### Locating a wanted phonon-limited resistivity at 300 K among crystals that contain indium

Which of 11 crystals that contain indium reaches a phonon-limited resistivity at 300 K of 7.7 μΩ cm, within 1.0 μΩ cm? To answer this, the phonon-limited resistivity at 300 K is calculated with r2SCAN in the unnamed code, one candidate after another.

For each of the candidates, the Fermi velocity is known from previous calculations, as summarised in the table that follows.

\begin{tabular}{lr}
\hline
candidate & mean Fermi velocity (×10⁵ m/s) \\
\hline
InNiSb (half-Heusler) & 7.575 \\
InAg3 (I4/mmm) & 13.435 \\
In2Ag (antifluorite) & 13.039 \\
InNiCu2 (P4/mmm) & 6.295 \\
InNiAuSn (P3m1) & 7.925 \\
Hf2InC (R-3m) & 6.791 \\
InP (rock salt) & 6.979 \\
InNiSn (half-Heusler) & 9.975 \\
Zr3In (I4/mmm) & 3.328 \\
In2Pd (P4/mmm) & 10.318 \\
InAu2Pd (P4/mmm) & 7.495 \\
\hline
\end{tabular}

For crystals that contain indium, earlier results indicate that a higher Fermi velocity mostly comes with a lower phonon-limited resistivity at 300 K. This relation is used to direct the search.

The search opens with In2Pd, for which the phonon-limited resistivity at 300 K comes to 11.0 μΩ cm. With the value too high, the next choice is In2Ag, which has a higher Fermi velocity of 13.039 ×10⁵ m/s and gives 8.3 μΩ cm. This crystal is therefore the one that was sought, and the search ends here.